### The strain along [0001] under uniaxial stress at which RbCa4AsO3 (P-6m2) reaches a given transverse strain

The question here is what strain along [0001] under uniaxial stress brings the transverse strain of RbCa4AsO3 (P-6m2) to -0.160 %, within 0.020 %. Runs with r2SCAN in VASP 6.6.1 are used to find it. The data set contains runs for -1.6, -0.8, +0.8 and +1.6 %, and for no other settings.

The first run, at -0.8 %, gives 0.083 %. At this point the value is too high. The search continues on the side given by the fact that a crystal that is stretched in one direction usually shrinks across it, which leads to +0.8 % and a result of -0.083 %. Drawing a straight line through the last two results puts the target near +1.54 %. The closest setting that can be used is +1.6 %, and it gives -0.160 %. This meets the target of -0.160 % within the tolerance. The search took three runs in total.